Adjusting the share of Ca replaced by Sr to obtain a chosen density for Ca (fcc)

To find the share of Ca replaced by Sr at which Ca (fcc) has a density of 1.970 g/cm³, within 0.060 g/cm³, a series of PET-OMAD-S calculations was run in UPET 0.3.1. Only the settings 0, 25, 50, 75 and 100 % were available for the runs.

The search begins at 0 %, with a result of 1.643 g/cm³.
The opening run sat at one end of the available settings, and the value it produced was too low. The remaining candidates all lie on one side, so 50 % comes next. Its result is 2.310 g/cm³.
From the last two runs, a linear estimate puts the target at about 25 %. The closest setting available is 25 %, and there the result is 2.000 g/cm³.
Since this falls within the tolerance, the search is finished.